The task is to pick out, among 13 crystals that contain aluminium, one with an effective hole mass of 1.96 mₑ, within 0.07 mₑ. Each candidate is calculated in turn with TASK in VASP 6.6.1. These calculations started from structures already relaxed with r2SCAN. Previous calculations supply the starting point here, namely the band gap of each candidate:

```
candidate           band gap (eV)
AlCdSbS (R3m)               1.419
AlGa3Sb2As2 (Cmm2)          0.877
NbAlO4 (I-4m2)              2.512
AlGa4In3As8 (Pm)            0.839
Al5As2PN2 (R3m)             0.386
Al3GaSb3P (R3m)             1.174
ScAl2CNO (R-3m)             0.768
AlGa3Sb3P (R3m)             0.807
AlGa5As2P4 (P3m1)           1.116
Al4PN3 (Pm)                 1.855
AlGa4Sb5 (I-4m2)            1.003
BaHfAl2O6 (P4/mmm)          3.140
Al4AsP3 (R3m)               2.230
```

For crystals that contain aluminium, previous calculations show that those with a larger band gap usually also have a larger effective hole mass, and the search makes use of this trend.

The calculation begins with Al5As2PN2 and returns 0.34 mₑ.

Being too low, the result points towards a larger band gap, so Al4PN3 is tried next. Its band gap is 1.855 eV, and it yields 0.40 mₑ.

The value lies below the target. A larger band gap is needed, and BaHfAl2O6, with 3.140 eV, gives 2.01 mₑ.

With that, the target of 1.96 mₑ is met within the tolerance, and the search has found its crystal after three runs.